Among 14 crystals that contain calcium, we look for a formation energy of -0.56 eV/atom, allowing 0.10 eV/atom. Candidates are calculated one after another with PBEsol in VASP 6.6.1.

We start from the volume per atom of the candidates, as found in earlier calculations.

```
candidate,structure,volume per atom (Å³)
Ca3PbF8,Pm-3m,14.264
CaZnTe2,P-31m,27.484
CaZnCd2O4,P3m1,15.426
Ca2TiSnO6,R3m,12.385
CaVSi,P4/nmm,19.727
Ca2FeMoSi2,P-4m2,19.443
CaLi2SiO4,P3_121,10.609
CaC2,rutile,16.827
Ca2MgSb2H4O10,P-1,11.446
CaZn2O3,C2,13.337
Ca2AsCl,P3m1,29.110
Ca2Sb,I4/mmm,30.617
CaSn3S4,Pm-3m,23.447
CaLi2Nb2O7,Cmcm,11.391
```

Since earlier results for crystals that contain calcium mostly pair a larger volume per atom with a higher formation energy, we choose candidates accordingly. We start with CaC2, which gives 0.12 eV/atom. To bring the value down, the search moves to a smaller volume per atom and takes Ca2MgSb2H4O10 (11.446 Å³), which gives -1.87 eV/atom. Fitting a straight line to the last two results gives a volume per atom near 14.988 Å³. Running CaZnCd2O4, at 15.426 Å³, yields -1.57 eV/atom. The search ends without a hit. Going by the results so far and the rule we followed, the volume per atom of the wanted crystal should lie between 15.426 Å³ and 16.827 Å³. None of the untried candidates meets this. For reference, the nearest result was 0.12 eV/atom, for CaC2.